**Crystals that contain lanthanum with a desired formation energy**

PBEsol calculations in the unnamed code, one candidate at a time, are used to find which of 13 crystals that contain lanthanum reaches a formation energy of -3.1093 eV/atom within 0.1000 eV/atom. Each candidate's mean nearest-neighbour distance, taken from earlier calculations, is listed in the table.

| candidate | mean nearest-neighbour distance (Å) |
|---|---|
| LaSc7 (P-6m2) | 3.2272 |
| LaAlO3 (R-3c) | 2.0163 |
| LaTbCo4 (F-43m) | 2.6278 |
| LaCl3 (Fm-3m) | 3.0298 |
| LaI (NiAs type) | 3.2676 |
| LaLu3Al4O12 (Im-3m) | 1.9913 |
| LaInSe3 (Pnma) | 2.7524 |
| LaZn3C2 (P6/mmm) | 2.3782 |
| LaRu3Si2 (P6/mmm) | 2.5554 |
| KLaTaBiO6 (P4mm) | 2.1642 |
| KLaZrO4 (P4/nmm) | 2.1621 |
| La3ScN (Pm-3m) | 2.7543 |
| KLaSn2O6 (Fm-3m) | 2.1916 |

Earlier results show that crystals that contain lanthanum with a larger mean nearest-neighbour distance mostly have a higher formation energy. The selection follows this trend. We start with LaTbCo4, whose formation energy comes out as -0.1359 eV/atom. Since the value lies above the target, we turn to LaLu3Al4O12, whose mean nearest-neighbour distance is smaller at 1.9913 Å. It gives -3.2216 eV/atom. A straight line through the last two results puts the target at a mean nearest-neighbour distance of about 2.0145 Å. Of the remaining candidates, LaAlO3 (2.0163 Å) comes nearest and gives -3.4021 eV/atom. The step to LaAlO3 went the wrong way, showing that the mean nearest-neighbour distance is not all that counts. We continue. To raise the result, the next candidate has a larger mean nearest-neighbour distance: KLaZrO4 at 2.1621 Å, yielding -3.1043 eV/atom. The search ends with KLaZrO4, whose value of -3.1043 eV/atom meets the target.